Calculations with LDA in SIESTA serve to determine the thickness of a film with (001) faces at which MgTa2O6 (P4_2/mnm) reaches a band gap of 1.44 eV, within 0.06 eV. All calculations start from structures relaxed with PBEsol. The accessible settings are limited to 4.6, 9.2, 13.8 and 18.4 Å, and no intermediate values can be run.

The search starts at 18.4 Å, which gives 2.58 eV. With the first run at the end of the available range and its result too high, all remaining candidates lie on one side. 13.8 Å is tried next and gives 2.54 eV. The last step went the right way but not far enough, so the next run is at 9.2 Å, further on. It gives 2.49 eV. Right direction, but not far enough yet. At 4.6 Å, further along, the result is 1.48 eV. That result lies within the tolerance, so the search stops here after four runs.

The table below gives every run from this study in the order it was carried out.

```
thickness (Å),band gap (eV)
18.4,2.58
13.8,2.54
9.2,2.49
4.6,1.48
```